Calculations with MACE-MPA-0 in MACE 0.3.16 were used to find at which biaxial strain in its plane the maximum zone-centre phonon frequency without LO shift of Ge2PBr (single layer) came to 357.00 cm⁻¹, within 0.60 cm⁻¹. The calculations could be set up only at the following settings: -2, -1, 0, +1 and +2 %.

The first run, at 0 %, gave 355.34 cm⁻¹. The value fell short of the target, and one run alone gave no direction. A run at +2 % followed and gave 347.68 cm⁻¹. The direction proved wrong, and the search went to -1 % on the other side, where the value was 358.26 cm⁻¹. Since -1 % and 0 % are neighbouring settings and their results enclosed 357.00 cm⁻¹, no further runs were possible. Neither was within the tolerance. The closest value, 358.26 cm⁻¹, came from -1 %, and a straight line between the two results reached the target at about -0.6 %.